To identify a crystal with a density of states near the Fermi level of 0.51 states/eV per atom (tolerance 0.02 states/eV per atom) among 9 films that contain silicon, candidates were calculated sequentially with PBE in the unnamed plane-wave code. Values of mean nearest-neighbour distance for each candidate, from earlier calculations, are listed below.

```
candidate,crystal structure,film,mean nearest-neighbour distance (Å)
Al4SiC2(11-20),R-3m,5.3 Å,2.0356
LaNiSi(100),I4_1md,10.5 Å,2.5596
CoNi2Si6(100),I4/mmm,3.8 Å,2.2760
LaZnNiSi(100),Cmmm,8.3 Å,2.5429
WMo3Si2Ge2(100),–,"10 Å, W at the surface",2.5193
Ni3PdSi4(010),P2_1/m,6.8 Å,2.2673
LiSiGe(11-20),R3m,5.8 Å,2.4863
MoSiGe(100),Pmn2_1,5.1 Å,2.5226
Ta3Mo2Si10(0001),–,"11 Å, Mo at the surface",2.5376
```

Among films that contain silicon, a larger mean nearest-neighbour distance has mostly been found together with a higher density of states near the Fermi level in earlier results. This trend is used to select candidates.

1. The first candidate is WMo3Si2Ge2(100). Its density of states near the Fermi level comes out as 0.73 states/eV per atom.
2. The result exceeds the target. The next candidate has a smaller mean nearest-neighbour distance: CoNi2Si6(100) (2.2760 Å), which gives 0.51 states/eV per atom.

The result matches the target, which identifies this crystal as the one sought and ends the search.